At which biaxial strain in the (001) plane does TiO2 (rutile) reach a density of 4.32 g/cm³, to within 0.01 g/cm³? This is settled by LDA calculations run in CP2K. Runs can be done at 0, +1.2, +2.4 and +3.6 % only.

At 0 %, the first calculation returns 4.40 g/cm³. Result too high at this point. It is known that stretching a crystal usually lowers its density. Following that, +1.2 % was tried and gave 4.32 g/cm³. That is within tolerance, so the search stops here.